For 10 silver-doped crystals, r2SCAN calculations in the unnamed code determine the substitution energy one crystal at a time until one matches 10.139 eV within 0.400 eV. Earlier calculations give the distance to the site's neighbours of each candidate, listed below.

```
candidate   crystal structure                                                                 defect  mean distance to neighbours (Å)
SrCu2O3                  Cmmm                                             Ag-doped, cell of 36 atoms                            2.106
BaTiO3                   Amm2                                             Ag-doped, cell of 40 atoms                            2.106
In2Si2O7                 C2/m                                             Ag-doped, cell of 33 atoms                            2.198
MnNiHO3                Cmc2_1                                             Ag-doped, cell of 24 atoms                            2.129
Si3SnO8                  Immm                                             Ag-doped, cell of 48 atoms                            2.021
Zn2HgTe2Se                 Cm  Ag-doped, +4.5% biaxial strain in the (10-10) plane, cell of 24 atoms                            2.699
Zn5CdO6                  P3m1                                             Ag-doped, cell of 48 atoms                            2.215
AlCuSiSe4                Ama2                                             Ag-doped, cell of 42 atoms                            2.591
AuSb2                    Pa-3                                             Ag-doped, cell of 24 atoms                            2.814
Ir3W                 P6_3/mmc                                             Ag-doped, cell of 24 atoms                            2.770
```

In earlier results, silver-doped crystals whose distance to the site's neighbours is larger mostly show a substitution energy that is lower. The choice of candidates relies on this.

The search begins with Ag-doped MnNiHO3, which gives 5.153 eV. Since the value is too low, we move to a smaller distance to the site's neighbours and calculate Ag-doped Si3SnO8 (2.021 Å), which yields 10.153 eV. With this result inside the tolerance, the search is complete.